### Screening crystals of four elements for a target maximum zone-centre phonon frequency without LO shift

The question is which of 9 crystals of four elements has a maximum zone-centre phonon frequency without LO shift of 575.0 cm⁻¹, within 10.0 cm⁻¹. The maximum zone-centre phonon frequency without LO shift is calculated with SOGGA in VASP, one candidate after the other. Earlier calculations give the bulk modulus of every candidate. The values are listed below.

| candidate | structure | bulk modulus (GPa) |
|---|---|---|
| Ga2SbAsN2 | P3m1 | 94 |
| Al4SeC2S | I-4 | 113 |
| Ga2InAsN2 | P3m1 | 111 |
| Mg2AlCuSe4 | I-42m | 60 |
| MgZn2SeS2 | I-4m2 | 68 |
| AlGa2AsN2 | P3m1 | 115 |
| Zn2BeSeS2 | I-4m2 | 81 |
| YSc2InN4 | P4/mmm | 191 |
| In4SeC2S | I-4 | 85 |

Earlier results for crystals of four elements show that those with a higher bulk modulus mostly have a higher maximum zone-centre phonon frequency without LO shift. This guides the choice. The first candidate is Mg2AlCuSe4. Its maximum zone-centre phonon frequency without LO shift comes out as 346.8 cm⁻¹. This falls short. The next candidate, AlGa2AsN2, has a higher bulk modulus of 115 GPa. Its result is 639.9 cm⁻¹. A straight line through the last two results points to a bulk modulus of about 103 GPa. So Ga2InAsN2, with 111 GPa, is next. This gives 603.3 cm⁻¹. This is too high. So a crystal with a lower bulk modulus is next: Ga2SbAsN2, with 94 GPa. It gives 571.7 cm⁻¹. This is the one that was looked for. The search stops after four runs.